Setting the strain normal to the plane of Ti3Zn (Pmm2) by varying the biaxial strain in the (001) plane

We seek the biaxial strain in the (001) plane at which Ti3Zn (Pmm2) has a strain normal to the plane of −1.1 %. A deviation of 0.1 % is accepted. The strain normal to the plane is calculated with WC, using SIESTA. Runs are possible at -1.5, -0.75, +0.75 and +1.5 %, and at no other setting.

A first calculation at +0.75 % yields −0.6 %. The current value is too high. We recall that a crystal that is stretched in a plane usually gets thinner across it. This points to +1.5 % as the next setting, and the calculation gives −1.3 %. The settings +0.75 % and +1.5 % are neighbours, and the target of −1.1 % lies between their results. Neither result is within the tolerance. The closest is +1.5 %, with −1.3 %. A straight line between the two results reaches the target at about +1.29 %.